Which of 12 crystals of space group I-4 has a lattice parameter a of 6.4211 Å, within 0.0600 Å? The lattice parameter a is calculated with BEEF-vdW in VASP 6.6.1, one candidate at a time. The following table gives the mean atomic mass, known in advance, for all candidates:

\begin{tabular}{lr}
\hline
candidate & mean atomic mass (u) \\
\hline
Hg2GeSnP4 & 90 \\
MgCdSn2P4 & 62 \\
MgCdGe2P4 & 51 \\
ZrHfGe2O8 & 45 \\
MgCdPb2P4 & 84 \\
AlAgPbTe4 & 122 \\
ZnCu2GeTe4 & 97 \\
Al2CuAgTe4 & 92 \\
Cu2ZnSnS4 & 55 \\
MgCdSi2P4 & 40 \\
ZrAlAgTe4 & 105 \\
HfTiGe2O8 & 42 \\
\hline
\end{tabular}

We rely on a trend seen in crystals of space group I-4. There, the lattice parameter a is mostly larger when the mean atomic mass is higher. The trend applies only to crystals of space group I-4.

The search begins with HfTiGe2O8. The result is 4.8242 Å. This is too low. The next candidate should have a higher mean atomic mass. AlAgPbTe4, at 122 u, gives 6.4679 Å. Its result lies within the tolerance of the target value, 6.4211 Å. This crystal is the one sought.